The question here is at which isotropic strain the band gap of K2Se (antifluorite) reaches 2.08 eV, within 0.01 eV. We answer it with PBEsol calculations in the unnamed plane-wave code. Calculations are possible at -3, -2.5, -2, -1, -0.5, 0, +0.5, +1.5, +2, +2.5 and +3 %, and at no other settings.

To begin, we calculate at 0 %. The result is 2.11 eV. This is too high. To find out which way the value moves, we make a second run at +2.5 % and get 1.96 eV.

Going by a straight line through the two latest results, the target should be at roughly +0.50 %. So we take +0.5 %, the nearest available, and obtain 2.08 eV. This meets the target within the tolerance. The search took three runs in total.